Using VASP with r2SCAN, we search for the pressure at which NbN (NiAs type) has a lattice parameter c of 5.532 Å, to within 0.005 Å. Runs can be done at 0, 5, 10, 15 and 20 GPa, but not at any setting in between or beyond.

Our starting point is 0 GPa, which gives 5.632 Å. The current result is too high. Given that pressure usually shortens the lattice parameters, the setting 10 GPa is the sensible next step, and it yields 5.578 Å.

A straight line through the last two runs reaches the target at about 18.5 GPa. The nearest available setting is 20 GPa, which gives 5.530 Å. This lies within the tolerance, and we stop here after three runs.